### A target effective electron mass among crystals that contain barium

Among 13 crystals that contain barium, the aim is to find one with an effective electron mass of 0.52 mₑ, within 0.02 mₑ, calculating one candidate at a time with PBEsol in VASP.

For each candidate, the band gap is already known from earlier calculations and is given in the following table.

| candidate | structure | band gap (eV) |
|---|---|---|
| BaTiAl2O6 | P2_1/m | 1.65 |
| BaSr2Cl6 | P-6 | 4.43 |
| BaCu4PbO4 | I-4m2 | 1.40 |
| BaCaSn4Pb2O12 | P4/mmm | 1.33 |
| BaCd3F8 | Pm-3m | 3.27 |
| Ba2SrAl3Si3H3 | R3 | 0.56 |
| BaSr3Mg2P3Cl3 | Cm | 0.48 |
| BaCa2PbBiSbS | I4mm | 0.32 |
| BaSr2Zr2Nb2O12 | R3m | 2.17 |
| Ba2In2HgO6 | R-3m | 0.30 |
| BaAgTeF | P4/nmm | 1.57 |
| BaAg2S2 | I4/mmm | 0.89 |
| BaW2S6 | C2/m | 0.56 |

The choice of the next candidate draws on earlier results for crystals that contain barium: there, a larger band gap mostly accompanies a larger effective electron mass.

With BaAg2S2 as the first candidate, the result is 0.18 mₑ.

With the value too low, BaSr2Zr2Nb2O12 follows, having a larger band gap of 2.17 eV. It gives 0.53 mₑ.

The tolerance is satisfied, which identifies this crystal as the one the search was looking for.